At which biaxial strain in the (001) plane does the band gap of MgZnO2 (Pm) reach 2.12 eV, within 0.01 eV? Calculations with PBE in Quantum ESPRESSO 7.5 answer this. We can compute results at -1, -0.5, 0, +0.5 and +1 %, and at no other setting.

At 0 %, the first run yields 2.20 eV.
This is too high. One run does not show which way to go. So a second run is made at +1 %. It gives 2.12 eV.
This is close enough to the target of 2.12 eV. The search stops here.